Calculations with PBE+D3(BJ), performed with VASP 6.6.1, are used to establish at which biaxial strain in the (100) plane the volume per atom of HfPtSe4 (P2/m) comes to 22.396 Å³ within 0.040 Å³. The settings open to calculation are restricted to -1.6, -0.8, 0, +0.8 and +1.6 %.

The first run, at +1.6 %, gives 22.771 Å³. The value obtained so far is too high. Since stretching a crystal usually gives it more volume, the next run is made at +0.8 %, which gives 22.589 Å³. A linear estimate from the last two runs places the target at about -0.05 %. The run is therefore made at 0 %, the nearest available setting, and yields 22.399 Å³. The deviation from the target of 22.396 Å³ is within the tolerance, so the search stops here, after three runs in all.